Calculations with PBE in the unnamed plane-wave code are used to find the biaxial strain in the (100) plane at which the density of FeSbO4 (I-4m2) equals 5.16 g/cm³ within 0.01 g/cm³. Only the settings 0, +0.8, +1.6 and +2.4 % are available for calculation, and no values in between can be run.

At 0 %, the first calculation gives 5.22 g/cm³.

It is known that stretching a crystal usually lowers its density. Because the current value is too high, the next run used +0.8 % and obtained 5.16 g/cm³.

This is within the tolerance. The search is complete after two runs.